Here we search for the strain along [001] under uniaxial stress that gives CuAg (P4/mmm) a density of 9.779 g/cm³, within 0.005 g/cm³. Each run is a calculation with r2SCAN in GPAW. The available settings are -3, -1.5, 0, +1.5 and +3 %, and runs can only be done at these values.

Our first run is at 0 %. It gives 9.808 g/cm³.

So far the value is too high. Here some physics helps: stretching a crystal usually lowers its density. Following that, we try +3 % and get 9.740 g/cm³.

With a straight line through the two latest results, we expect the target near +1.3 %. The nearest setting we have is +1.5 %, and there we get 9.778 g/cm³.

We have hit the target of 9.779 g/cm³ closely enough, so no more runs are needed. In total the search took three runs.